The question addressed is at which uniaxial strain along z the energy above the undeformed crystal of Ga2O3 (corundum) reaches 2.3 meV/atom, within 0.4 meV/atom. This is answered by PBE calculations in the unnamed plane-wave code. Only the settings -3, -2.25, -1.5 and −0.75 % are available for the runs.

A first run was made at −0.75 %, giving 0.6 meV/atom. It is known that the energy rises as the crystal is deformed further. As the current value is too low, −2.25 % is chosen for the next run, and a value of 5.3 meV/atom is obtained. The target lies between the results at −2.25 % and −0.75 %, so −1.5 % was tried next. It gave 2.3 meV/atom. The value is accepted, since it falls within the tolerance of the target. The search ends after three runs.